For WMoTe4 (single layer), the biaxial strain in its plane that gives an electron affinity of 3.88 eV, within 0.01 eV, is sought with LDA+SOC calculations in VASP 6.6.1. The structures used here were relaxed with PBE in advance. The search is limited to runs at -2.4, -1.2, 0, +1.2 and +2.4 %.

The search starts at 0 % and gets 4.01 eV.

The value exceeds the target, and the right direction is not yet clear. At +2.4 %, the result is 4.30 eV.

On a straight line through the last two points, the target lies at about −1.1 %. A run at the nearest setting, −1.2 %, gives 3.88 eV.

That meets the target of 3.88 eV within tolerance. The search stops here, after three runs.